The formation energy of crystals that contain iron and a search for a target value

The question is which of 14 crystals that contain iron has a formation energy of −2.561 eV/atom, within 0.100 eV/atom. The formation energy is calculated for one candidate at a time, with r2SCAN in VASP.

For each candidate, earlier calculations provide the mean nearest-neighbour distance. The table collects these values.

| candidate | structure | mean nearest-neighbour distance (Å) |
|---|---|---|
| FePd | CsCl type | 2.6328 |
| Fe5Ni4 | I4/mmm | 2.4700 |
| SrSc2FeO6 | R-3 | 1.9956 |
| FeNiPt2 | P3m1 | 2.5581 |
| FeCo2Si6 | P-3m1 | 2.3002 |
| TiFeO3 | R3c | 1.9285 |
| VFeBi | half-Heusler | 2.5522 |
| GaFeCo2 | Heusler | 2.4545 |
| ZrTiFe2Pb2Bi2O12 | C2 | 1.9962 |
| GaFeO3 | R3c | 1.9408 |
| MnFe3 | P-6m2 | 2.3895 |
| TiFeO3 | R-3 | 1.9351 |
| HfFe2PbO6 | R32 | 2.0164 |
| Mg2FeBr6 | Fm-3m | 2.7139 |

We use a rule from earlier results for crystals that contain iron. In these crystals, the formation energy mostly rises with the mean nearest-neighbour distance. So a larger mean nearest-neighbour distance points to a higher formation energy.

1. FeNiPt2 is the first candidate. It gives a formation energy of −0.090 eV/atom.
2. The value is too high. We therefore choose a crystal with a smaller mean nearest-neighbour distance. That crystal is GaFeO3, with 1.9408 Å. It gives −1.825 eV/atom.
3. This is above the target. A smaller mean nearest-neighbour distance should help. TiFeO3 (R3c) has a mean nearest-neighbour distance of 1.9285 Å, and its result is −2.559 eV/atom.

This is within the tolerance of the target. This crystal is the one we were looking for.